Here we search for the share of In replaced by Ga that gives In2AsP (Pmn2_1) a lattice parameter a of 3.9830 Å, within 0.0200 Å, using PBEsol in the unnamed plane-wave code. Keep in mind that runs can be done at 0, 25, 50, 75 and 100 % and nowhere in between.

The search begins at 25 %, which gives 4.1311 Å. This is above the target, but one point does not give a direction. A second run at 0 % gives 4.2216 Å. A straight line through the last two runs reaches the target at about 66 %. The nearest available setting is 75 %, which gives 3.9878 Å. The result is within the tolerance, so no more runs are needed. The search took three runs.